Tuning the band gap of Nb2O5 (C2/m) through the biaxial strain in the (010) plane

We look for the biaxial strain in the (010) plane that brings the band gap of Nb2O5 (C2/m) to 3.113 eV, with a tolerance of 0.020 eV. The calculations use LAK as implemented in VASP 6.6.1. The structures used here come from a prior relaxation with HSE06. The choice is restricted to the settings -2, -1, 0, +1 and +2 %, since runs are possible at these values only.

The first run, at +1 %, gives 3.018 eV. This is too low, and a single run does not show which way to go, so a second run follows at +2 %. It gives 3.119 eV. That is within the tolerance, so the search stops here. By interpolation between the runs, 3.113 eV itself corresponds to about +1.94 %.